Search over the strain along [11-20] under uniaxial stress for a target uniaxial stress in CsLaNF (R3m)

For CsLaNF (R3m), the strain along [11-20] under uniaxial stress required for a uniaxial stress of -2.7 GPa within 0.2 GPa is located by successive PBE runs in VASP. Calculations are available only at the following settings: -3, -1.5, +1.5 and +3 %.

An initial run at -1.5 % gives -1.2 GPa. It is known that more stretching needs more tensile stress. As the value so far is too high, the search moves to -3 %, which gives -2.6 GPa. This agrees with the target within the tolerance. The search ends after two runs.